Controlling the volume per atom of Hf2TiCrN4 (Pmm2) with the biaxial strain in the (100) plane

The task is to find the biaxial strain in the (100) plane that gives Hf2TiCrN4 (Pmm2) a volume per atom of 10.57 Å³ within 0.02 Å³. Each run is a SevenNet-l3i5 calculation in SevenNet. We can run the calculations at -1.6, -0.8, 0, +0.8 and +1.6 % and at no other setting.

I started at +0.8 %, which gives 10.74 Å³. So far the value is too high. The next setting follows from the fact that stretching a crystal usually gives it more volume, which points to 0 %. Its result is 10.66 Å³. The straight line through the two most recent points crosses the target at about -0.90 %. Running at -0.8 %, the nearest option, gives 10.57 Å³. That result is within the tolerance of the target, which ends the search.